Which of 11 films with (10-10) faces that contain nitrogen has a minimum direct gap of 2.6 eV, within 0.1 eV? The minimum direct gap is calculated for one candidate at a time with PBEsol in Quantum ESPRESSO.

For each candidate, the mean nearest-neighbour distance is known from earlier calculations. The values follow.

```json
[
  {"candidate": "Al3GaIn2N6(10-10)", "crystal structure": "–", "film": "9 Å, In at the surface", "mean nearest-neighbour distance (Å)": 1.931},
  {"candidate": "ScInN2(10-10)", "crystal structure": "R-3m", "film": "3.7 Å", "mean nearest-neighbour distance (Å)": 2.125},
  {"candidate": "Sc2InN3(10-10)", "crystal structure": "P-3m1", "film": "5.6 Å", "mean nearest-neighbour distance (Å)": 2.025},
  {"candidate": "Ti2InN3(10-10)", "crystal structure": "P-3m1", "film": "5.3 Å", "mean nearest-neighbour distance (Å)": 1.875},
  {"candidate": "AlGa3In2N6(10-10)", "crystal structure": "P31m", "film": "9.9 Å", "mean nearest-neighbour distance (Å)": 1.928},
  {"candidate": "ScAlN2(10-10)", "crystal structure": "R-3m", "film": "5.3 Å", "mean nearest-neighbour distance (Å)": 1.901},
  {"candidate": "AlN(10-10)", "crystal structure": "wurtzite", "film": "8.1 Å", "mean nearest-neighbour distance (Å)": 1.824},
  {"candidate": "Sc2AlGa3N6(10-10)", "crystal structure": "P31m", "film": "4.9 Å", "mean nearest-neighbour distance (Å)": 1.908},
  {"candidate": "Sc2Al3GaN6(10-10)", "crystal structure": "–", "film": "9 Å, Sc at the surface", "mean nearest-neighbour distance (Å)": 1.921},
  {"candidate": "Al5GaN6(10-10)", "crystal structure": "P31m", "film": "9.4 Å", "mean nearest-neighbour distance (Å)": 1.850},
  {"candidate": "ScIn3N4(10-10)", "crystal structure": "–", "film": "12 Å, Sc at the surface", "mean nearest-neighbour distance (Å)": 2.079}
]
```

Among films with (10-10) faces that contain nitrogen, those with a larger mean nearest-neighbour distance mostly have a smaller minimum direct gap. The search uses this as a guide.

First candidate: ScAlN2(10-10), with a minimum direct gap of 0.5 eV. This is too low. A crystal with a smaller mean nearest-neighbour distance is next: AlN(10-10), with 1.824 Å. It gives 2.6 eV. This crystal is the match. The search took two runs.